Which thickness of a film with (001) faces gives MgO (rock salt) the right minimum direct gap

So, for MgO (rock salt): which thickness of a film with (001) faces brings its minimum direct gap to 3.46 eV, to within 0.01 eV? We'll work it out with PW91, using VASP 6.6.1. Keep in mind that the choices are 6.3, 8.4, 10.5 and 12.6 Å. We can't do a run at any other setting.

Our first run is at 10.5 Å, and it comes out at 3.60 eV. The value is above the target, but one run doesn't tell us which way to move. At 8.4 Å we get 3.56 eV.

The last step helped but fell short. Going on to 6.3 Å, we get 3.46 eV. This result meets the target within the tolerance, and with three runs made, we're finished.